Candidates: 13 crystals of space group Amm2. Target: a band gap of 3.422 eV, within 0.100 eV. Method WC, code Quantum ESPRESSO 7.5, one candidate per run. Before these calculations, all structures were relaxed with PBE. Known values of mean atomic mass for the candidates:

```
candidate   mean atomic mass (u)
KScZr2O6                   36.25
SrSn2PbO6                  62.82
CaSn2PbO6                  58.07
Hf3NbO8                    63.03
Hf3SnO8                    65.18
KLaZr2O6                   45.64
Hf3MoN2                   109.91
BaSn2PbO6                  67.79
BaCaLi2Zn2                 53.67
ScZr2Ru3P3                 69.28
KScHf2O6                   53.70
Ba2ZrTiO6                  50.97
Ba2HfTiO6                  59.70
```

The choice follows a trend seen in earlier results for crystals of space group Amm2: where the mean atomic mass is higher, the band gap is mostly smaller.

For Hf3MoN2, the first candidate, the band gap comes out as 0.000 eV. Too low. The next choice is ScZr2Ru3P3, whose mean atomic mass is lower at 69.28 u. It yields 0.000 eV. The value is below the target, so KScZr2O6 comes next. Its mean atomic mass, 36.25 u, is lower, and its result is 3.402 eV. It matches the target of 3.422 eV. Search complete after three runs.